Which of the crystals that contain aluminium has the wanted volume per atom

Here are 10 crystals that contain aluminium. We want one whose volume per atom comes to 22.9 Å³, within 0.4 Å³. Candidates are calculated one after another with r2SCAN in the unnamed code.

For every candidate, the mean atomic mass is already known:

\begin{tabular}{lrr}
\hline
candidate & structure & mean atomic mass (u) \\
\hline
AlGa2As3 & P3m1 & 65.20 \\
AlGa2AsN2 & C222\_1 & 44.89 \\
AlSbAs2 & P-4m2 & 74.65 \\
Al2PN & Pmn2\_1 & 24.74 \\
Al3Mo & P4/mmm & 44.22 \\
Al4GaAs5 & I-4 & 55.23 \\
Na2AlNiF7 & Imma & 24.06 \\
Sc4AlBN6 & P3m1 & 25.14 \\
Al2Ga3InP6 & Cm & 46.98 \\
AlCo & P2\_13 & 42.96 \\
\hline
\end{tabular}

The choice of candidates draws on a trend seen in crystals that contain aluminium. There, a higher mean atomic mass mostly goes with a larger volume per atom.

First up is Al2Ga3InP6, with a result of 21.5 Å³. That is too low, so the next candidate should have a higher mean atomic mass. The choice is Al4GaAs5, whose mean atomic mass is 55.23 u. It gives 22.9 Å³. Al4GaAs5 meets the target with 22.9 Å³. That took two runs.